Which of 12 crystals that contain boron has a band gap of 2.009 eV, within 0.080 eV? We answer this by calculating candidates one by one with LDA in GPAW 26.7.0. The geometries used here come from an earlier relaxation with r2SCAN+rVV10.

Below we list the mean atomic mass of all candidates, which is already known.

```
candidate  structure  mean atomic mass (u)
GaBAsP           R3m                 46.61
AlB2N3            Cm                 15.10
GaB2N3          Cmcm                 22.23
Al3B3PN5        P3m1                 17.87
In3B3PN5        P3m1                 39.82
B2PN            Amm2                 16.65
InB2N3          Cmcm                 29.74
GaB2PN2         Amm2                 25.06
InB3As2N2       P3m1                 40.64
InBN2           Pmm2                 38.41
GaBN2          P-6m2                 27.14
InBP2          P-3m1                 46.89
```

The choice is guided by a trend seen in earlier results for crystals that contain boron: a higher mean atomic mass mostly comes with a smaller band gap.

A first calculation for InB2N3 yields a band gap of 0.759 eV. This is too low, so we turn to a crystal with a lower mean atomic mass: AlB2N3, with 15.10 u. It gives 2.012 eV. This crystal is the one we were looking for, found after two runs.